The biaxial strain in the (001) plane is sought at which the mean nearest-neighbour distance of AlGa2As3 (I-4m2) comes to 2.4673 Å, to within 0.0010 Å. Runs use r2SCAN with GPAW. Calculations are available only at 0, +1, +2 and +3 %.

Starting at +3 %, the run gives 2.4846 Å. The last result is too high. As stretching a crystal usually moves its atoms apart, the next candidate is +1 %, whose run gives 2.4668 Å. The result lies within the tolerance, and the search stops here.